# Finding the pressure that gives Nb5Si3 (P6_3/mcm) a target density

Here we search for the pressure that brings the density of Nb5Si3 (P6_3/mcm) to 7.19 g/cm³ within 0.01 g/cm³, using PBE in GPAW. We can only run the calculation at the following settings: 0, 2, 4, 6 and 8 GPa.

The starting run at 0 GPa comes out at 6.98 g/cm³. The current value is too low, and since pressure raises the density, we choose 2 GPa for the next run. It yields 7.05 g/cm³. Fitting a straight line through the last two results gives about 6.0 GPa. The next run is at 6 GPa, as close as we can get, and it gives 7.19 g/cm³. At 6 GPa we get 7.19 g/cm³, which meets the target of 7.19 g/cm³. The search took three runs.

Here are the runs from this section once more, in the order in which they were done.

| pressure (GPa) | density (g/cm³) |
|---|---|
| 0 | 6.98 |
| 2 | 7.05 |
| 6 | 7.19 |